### Finding the biaxial strain in the (100) plane at which Ga2AsP (P-4m2) reaches a given minimum direct gap

The task is to determine at which biaxial strain in the (100) plane the minimum direct gap of Ga2AsP (P-4m2) comes to 1.108 eV within 0.020 eV. Each run is a G0W0@PBE calculation in VASP. Before these calculations, the structures were relaxed with PBE, a different method. We are restricted to the settings -1, 0, +1 and +2 %, and no other runs can be performed.

We begin at 0 % and obtain 1.538 eV. This is too high, and a single run does not tell us which way to go, so we make a second run at -1 %. It gives 1.605 eV. Since the value moved away from the target, we go to +1 % on the other side instead and find 1.334 eV. If the last two results are joined by a straight line, the target falls at about +2.7 %. We calculate at +2 %, the available setting nearest to it, and get 1.119 eV. This falls within the tolerance, and with it the search ends after four runs in all.